## Strain along [0001] under uniaxial stress and the density of ScAlO3 (R32)

We search for the strain along [0001] under uniaxial stress that brings the density of ScAlO3 (R32) to 4.08 g/cm³ within 0.01 g/cm³, using PET-OMAD-S+D3(BJ) in UPET. The setup permits calculations at -2, -1, 0, +1 and +2 % and at no other settings.

The first run, at 0 %, gives 4.03 g/cm³. The current result is too low, and stretching a crystal usually lowers its density. The search therefore tries -1 % next and obtains 4.05 g/cm³. The linear estimate from the last two runs puts the target near -2.5 %. We run the closest setting, -2 %, and get 4.08 g/cm³. That meets the target of 4.08 g/cm³ within the tolerance, and the search stops.